Of 8 crystals of three elements, which reaches a minimum direct gap of 5.166 eV (tolerance 0.200 eV)? Each candidate is calculated in turn with evGW0@r2SCAN in VASP 6.6.1. All structures had been relaxed with HSE06 prior to the calculations. Known in advance for all candidates: the mean atomic mass.

```
candidate                  mean atomic mass (u)
B2SbAs (Cm)                                  55
NbTlO4 (P2/c)                                60
InAgSe2 (I-42d)                              95
NaCdF3 (cubic perovskite)                    38
Ga3In2As5 (Imm2)                             81
TaTlF8 (Amm2)                                54
VTlF8 (Amm2)                                 41
BaCu2O2 (I4_1/amd)                           59
```

The choice of candidate relies on earlier results for crystals of three elements, in which a higher mean atomic mass mostly came with a smaller minimum direct gap.

1. First candidate: VTlF8, with a minimum direct gap of 5.652 eV.
2. A higher mean atomic mass should lower the result. Candidate TaTlF8 (54 u) gives 5.496 eV.
3. A linear estimate through the last two points gives a mean atomic mass of about 82 u. Candidate Ga3In2As5 (81 u) is nearest and gives 0.873 eV.
4. A straight line through the last two results puts the target at a mean atomic mass of about 56 u. Nearest among those left: B2SbAs (55 u), giving 1.296 eV.

No crystal found. The results and the search rule place the mean atomic mass of the wanted crystal between 54 u and 55 u. None of the remaining untried candidates lies in that interval. Nearest value: 5.496 eV, for TaTlF8.